At which biaxial strain in the (0001) plane does TlPF6 (R-3m) attain a band gap of 9.550 eV, within 0.010 eV? The question was addressed by a series of GLLB-SC calculations in GPAW 26.7.0. Prior to these calculations, the structures had been relaxed using PBEsol. Runs can be carried out at -1, 0, +1 and +2 % and at no other settings.

An initial calculation at 0 % resulted in 9.465 eV.

A value below the target was obtained, and one run alone gives no direction, so +1 % was tried next, with the result 9.520 eV.

Joining the last two results by a straight line puts the target at roughly +1.5 %. At +2 %, the nearest available setting, the result was 9.576 eV.

Neither +1 % nor +2 % gives a result within the tolerance of the target, although 9.550 eV lies between the two. No further settings are available between them. The best result is 9.576 eV, obtained with +2 %, and the target corresponds to about +1.5 % on a straight line between the two results.